# The change in volume per atom of indium-doped crystals: locating a target value

Calculations with LDA in VASP are used to search 10 indium-doped crystals for one with a change in volume per atom of 4.522 %, within 0.200 %. Only one candidate is calculated at a time. The table below lists the distance to the site's neighbours of the candidates, taken from earlier calculations.

| candidate | crystal structure | defect | mean distance to neighbours (Å) |
|---|---|---|---|
| SiGe | I-4m2 | In-doped, cell of 30 atoms | 2.54 |
| HfGeO4 | Cmmm | In-doped, cell of 24 atoms | 2.14 |
| Ge3Sn3N8 | Pm | In-doped, cell of 28 atoms | 2.06 |
| HfNiSn | half-Heusler | In-doped, cell of 24 atoms | 2.61 |
| Al4GaCuO8 | F-43m | In-doped, cell of 28 atoms | 2.12 |
| Al2CdS4 | spinel | In-doped, cell of 28 atoms | 2.48 |
| Si2GeN4 | R3m | In-doped, cell of 28 atoms | 2.10 |
| Si3N4 | I-43d | In-doped, cell of 28 atoms | 2.05 |
| AlGa2AsP2 | P3m1 | In-doped, cell of 24 atoms | 2.51 |
| MgZnSi2O6 | R3 | In-doped, cell of 40 atoms | 2.09 |

Among indium-doped crystals, a larger distance to the site's neighbours has mostly been found to go with a smaller change in volume per atom. The choice of candidates is guided accordingly. For In-doped Ge3Sn3N8, taken first, the change in volume per atom comes out as 0.677 %. Since the result falls short of the target, the next candidate should have a smaller distance to the site's neighbours. In-doped Si3N4 is chosen (2.05 Å), and 4.514 % is obtained. The search is concluded here, as this crystal gives the required value.